A minimum direct gap of 4.39 eV, to within 0.20 eV, is sought among 10 crystals of space group R-3m. One candidate at a time is calculated with PW91 in GPAW. Structural relaxation was carried out in advance with PBE.

Each candidate is listed with its mean atomic mass, which is known beforehand.

| candidate | mean atomic mass (u) |
|---|---|
| CaCN2 | 20.0 |
| Li2VCo3O8 | 26.4 |
| K4ZnP2 | 40.5 |
| NaCoO2 | 28.5 |
| Cs4TaBiCl12 | 74.8 |
| InCuO2 | 52.6 |
| TiSiO4 | 23.3 |
| MgCN2 | 16.1 |
| SiGeO4 | 27.5 |
| AgBiS2 | 95.2 |

In earlier results for crystals of space group R-3m, the mean atomic mass and the minimum direct gap mostly change in opposite directions: a higher mean atomic mass is accompanied by a smaller minimum direct gap. The choice of candidates follows this trend.

The first candidate is TiSiO4, and its minimum direct gap comes out as 3.25 eV. The value falls short of the target. Next, MgCN2 is chosen for its lower mean atomic mass (16.1 u), and 4.73 eV is obtained. A straight line through the last two results puts the target at a mean atomic mass of about 17.8 u. Of the candidates left, CaCN2 comes nearest, at 20.0 u. It gives 4.37 eV. The search is ended here, since this crystal is the one sought. It was found after three runs.